To identify which of 12 crystals of space group Pm has a minimum direct gap of 0.815 eV within 0.100 eV, we compute the minimum direct gap of individual candidates sequentially with PBEsol in Quantum ESPRESSO 7.5. Earlier calculations provide the volume per atom for every candidate, as summarised in the following table.

| candidate | volume per atom (Å³) |
|---|---|
| Al4PN3 | 12.496 |
| Na2TaNbO6 | 12.266 |
| Mg4Te2SeS | 28.461 |
| Si2GeSnO8 | 9.250 |
| CdSnH2O4 | 10.027 |
| Ba2SrTi3O9 | 12.442 |
| AlGa4In3P8 | 22.008 |
| ZnBe3O4 | 8.021 |
| NaLaZn2Cd2P4 | 20.836 |
| K2PNO6 | 16.972 |
| AlGa4In3N8 | 12.698 |
| Al3GaSb4 | 28.922 |

Within crystals of space group Pm, a larger volume per atom has mostly been found together with a smaller minimum direct gap in previous results, and this observation informs which candidate is examined next. Calculation of the minimum direct gap of CdSnH2O4, the first candidate, gives 1.077 eV. With the result too high, Na2TaNbO6 is selected for its larger volume per atom (12.266 Å³). Its calculated value is 2.402 eV. The result for Na2TaNbO6 moved away from the target, contrary to the rule of thumb, indicating that the volume per atom is not the only factor. The search continues. With the result too high, AlGa4In3P8 is selected for its larger volume per atom (22.008 Å³). Its calculated value is 0.814 eV. This identifies the crystal sought, and no further candidates need to be examined.